Using PET-OMat-S+D3(BJ) in UPET 0.3.1, runs at several settings of the biaxial strain in the (0001) plane are made until the maximum zone-centre phonon frequency without LO shift of MoSe2 (P6_3/mmc) lies within 0.4 cm⁻¹ of 351.0 cm⁻¹. Calculations are available only at -1.5, -0.75, 0, +0.75 and +1.5 %.

The first run, at 0 %, gives 348.7 cm⁻¹. This lies below the target, and the direction is not yet known. The second run, at −1.5 %, gives 352.7 cm⁻¹.

A straight line through the two latest runs meets the target at roughly −0.86 %. The next run is therefore at −0.75 %, the nearest available setting, giving 350.8 cm⁻¹. With this result inside the tolerance, the search is complete after three runs.